Searching films with (11-20) faces that contain oxygen for a crystal with a given electron affinity

Among 11 films with (11-20) faces that contain oxygen, we look for an electron affinity of 5.17 eV within 0.10 eV, running r2SCAN calculations in the unnamed code for one candidate at a time. These calculations start from structures that we relax beforehand with PBE.

The following table collects the band gap of the candidates from earlier calculations.

| candidate | crystal structure | film | band gap (eV) |
|---|---|---|---|
| KBrO3(11-20) | R3m | 9.1 Å | 4.75 |
| LaAgO2(11-20) | P6_3/mmc | 9.6 Å | 2.69 |
| RbScO2(11-20) | P6_3/mmc | 8.2 Å | 2.39 |
| HgSnCO(11-20) | R3m | 14.5 Å | 0.35 |
| AlInO3(11-20) | R3m | 8.2 Å | 1.94 |
| MgZn3O4(11-20) | R-3m | 7.6 Å | 0.59 |
| KSbO3(11-20) | R-3 | 11.0 Å | 2.83 |
| Zn3GeO4(11-20) | R3m | 8.5 Å | 1.28 |
| LiNbO3(11-20) | R3c | 7.8 Å | 3.44 |
| La2AlFeO6(11-20) | R-3 | 11.1 Å | 1.38 |
| CaTiTeO2(11-20) | P3m1 | 5.5 Å | 1.01 |

Earlier results for films with (11-20) faces that contain oxygen show that those with a larger band gap mostly have a smaller electron affinity, and this guides the choice.

1. The first candidate is AlInO3(11-20), and its electron affinity comes out at 4.78 eV.
2. The last value lies below the target, so the next candidate needs a smaller band gap. We choose La2AlFeO6(11-20) (1.38 eV), which gives 4.11 eV.
3. La2AlFeO6(11-20) does not follow the rule of thumb: its result moves away from the target. Other factors besides band gap play a part, and we keep searching. To bring the value up, we take HgSnCO(11-20), a crystal with a smaller band gap of 0.35 eV. The result is 5.12 eV.

This crystal is the one the search looks for, so it ends here.